The question addressed here is at which share of In replaced by Al the bulk modulus of InN (zinc blende) comes to 135.85 GPa within 3.00 GPa. Calculations with PBEsol in VASP 6.6.1 provide the answer. Calculations are available only at the settings 0, 25, 50, 75 and 100 %.

A first calculation at 100 % yields 202.16 GPa. The value from the first run, made at the end of the available range, is too high. The search accordingly moves to the settings that remain on one side, beginning with 75 %, which gives 182.99 GPa. By a linear estimate through the last two points, the target lies at about 14 %. The next run therefore uses 25 % and gives 150.35 GPa. A straight line through the last two runs reaches the target at about 3 %. The nearest available setting is 0 %, which gives 134.94 GPa. The result therefore matches the target of 135.85 GPa within the tolerance, and no further runs are needed.